Among 13 crystals that contain aluminium, which one has a density of states near the Fermi level of 0.41 states/eV per atom, within 0.02 states/eV per atom? MS1 calculations in VASP are run for one candidate at a time. Known volume per atom, taken from earlier calculations, per candidate:

```
candidate  structure  volume per atom (Å³)
TaAl            Cmmm                 16.42
Al3Co2Ru      P4/mmm                 12.04
Al2PtIr      Heusler                 13.82
Al2RhRu      Heusler                 13.17
Ti2AlMo       P4/mmm                 16.12
Al3Ni2Ru      P4/mmm                 12.33
Al3Cu2Ru      P4/mmm                 13.07
Al2CoRu      Heusler                 12.36
TiAl          P4/mmm                 16.20
Al2CuIr      Heusler                 13.25
Al2RhIr      Heusler                 13.26
AlCu3          Fm-3m                 11.96
AlPd       CsCl type                 14.13
```

Among crystals that contain aluminium, those with a larger volume per atom mostly have a higher density of states near the Fermi level. The search uses this.

The search starts with AlPd. The result is 0.31 states/eV per atom. Too low, so the search moves to a larger volume per atom. TiAl has 16.20 Å³ and gives 0.75 states/eV per atom. That is too high. So the next candidate has a smaller volume per atom: Ti2AlMo, with 16.12 Å³. It gives 0.64 states/eV per atom. No match found. Going by the results so far and the search rule, the wanted crystal should have a volume per atom from 14.13 Å³ to 16.12 Å³. No untried candidate has a volume per atom in this range. The closest result was 0.31 states/eV per atom, for AlPd.